## Candidates from crystals of two elements with a target density

One candidate at a time, the density of 10 crystals of two elements is calculated with LDA in VASP 6.6.1 until one comes to 4.83 g/cm³, within 0.20 g/cm³. The mean atomic mass of each candidate is already known and is listed below.

```
candidate    structure  mean atomic mass (u)
BaO          NiAs type                    77
AgPt3       Cu3Au type                   173
GaP3             Fm-3m                    41
ZnO          CsCl type                    41
La3Mg            Fm-3m                   110
CO2             rutile                    15
Na3Ga        ReO3 type                    35
YTl        zinc blende                   147
InP           wurtzite                    73
TlCl         rock salt                   120
```

Earlier results for crystals of two elements show that those with a higher mean atomic mass mostly have a higher density. This guides the choice.

For GaP3, the first candidate, the density comes out as 4.61 g/cm³.

The value is below the target, so InP comes next. Its mean atomic mass, 73 u, is higher, and its result is 4.89 g/cm³.

This is the crystal that was looked for, after two runs.